At what strain along [0001] under uniaxial stress does the band gap of MgHgO2 (R-3m) come to 4.056 eV, within 0.010 eV? The runs below, done with DD-RSH-CAM in VASP, answer this. These values were computed on structures that had already been relaxed with r2SCAN. I should say that runs are possible at -1.2, 0, +1.2 and +2.4 % and at nothing in between.

The first setting tried was +1.2 %, and it gave 4.020 eV. This is below the target, but a single run doesn't show which way to move. A second run at −1.2 % gave 4.161 eV. The target lies between the results at −1.2 % and +1.2 %, so the next run was at 0 %, in between. It gave 4.089 eV. The two neighbouring settings 0 % and +1.2 % give results on either side of 4.056 eV, and neither is within the tolerance. The better of them is 0 %, with 4.089 eV. A straight line between the two results meets the target at about +0.6 %, which falls between the available settings.